This search looked for a crystal among 10 crystals of space group Cm that contain palladium whose Debye temperature was 308 K to within 5 K. Each candidate was calculated separately with PET-OMat-S in UPET.

For each candidate, mean nearest-neighbour distance was available from earlier calculations and is shown here.

<table>
<tr><th>candidate</th><th>mean nearest-neighbour distance (Å)</th></tr>
<tr><td>CoNi2PdSi8</td><td>2.34</td></tr>
<tr><td>Fe6CoNi2Pd2Pt</td><td>2.55</td></tr>
<tr><td>Li2Pd7Pt7</td><td>2.75</td></tr>
<tr><td>Fe3CoNiPd</td><td>2.51</td></tr>
<tr><td>Pd3Sn2Sb2</td><td>2.74</td></tr>
<tr><td>NbPdW2Si5</td><td>2.61</td></tr>
<tr><td>CrPd3Pt</td><td>2.73</td></tr>
<tr><td>Pd6Pt2SiGe7</td><td>2.50</td></tr>
<tr><td>Fe3CoPd3</td><td>2.57</td></tr>
<tr><td>Fe2NiPdB2</td><td>2.10</td></tr>
</table>

In earlier results for crystals of space group Cm that contain palladium, a lower Debye temperature was mostly found where the mean nearest-neighbour distance was larger. This trend guided the search.

The first calculation, for Fe2NiPdB2, gave 464 K.

The result was above the target, so the next candidate had a larger mean nearest-neighbour distance. This was Fe3CoNiPd (2.51 Å), which gave 377 K.

The value was too high. The search moved to a larger mean nearest-neighbour distance with CrPd3Pt (2.73 Å), which gave 307 K.

Its result lay close enough to the target of 308 K, so this was the crystal that was looked for.